For Mg2Zn5CdO8 (Cm), we search for the biaxial strain in the (001) plane that gives a density of 4.998 g/cm³, with a tolerance of 0.004 g/cm³. The calculations use MACE-MPA-0 in MACE 0.3.16. The available settings are -1, -0.5, 0, +0.5 and +1 %. Nothing in between can be computed.

At +1 %, our first calculation gives 4.932 g/cm³. A value that is too low has to be corrected, and because stretching a crystal usually lowers its density, the correction means going to 0 %. That run gives 4.974 g/cm³. Drawing a straight line through the last two results, the target lies near -0.57 %. The nearest available setting, -0.5 %, gives 4.996 g/cm³. This is within the tolerance of the target, so the search stops here.

All runs from this page are collected below, in the order in which they were done.

<table>
<tr><th>strain (%)</th><th>density (g/cm³)</th></tr>
<tr><td>1</td><td>4.932</td></tr>
<tr><td>0</td><td>4.974</td></tr>
<tr><td>-0.5</td><td>4.996</td></tr>
</table>